The question is which biaxial strain in the (0001) plane gives CaHgSO (P6_3mc) a density of 5.99 g/cm³, to within 0.01 g/cm³, and it is answered by r2SCAN calculations in the unnamed plane-wave code. Here the available settings are -1.6, -0.8, 0, +0.8 and +1.6 %, and results exist for no others.

A first calculation at 0 % yields 6.03 g/cm³.
We know that stretching a crystal usually lowers its density. With the value so far too high, this tells us to continue with +0.8 %, and that run yields 5.98 g/cm³.
That is close enough to the target, and the search is complete after two runs.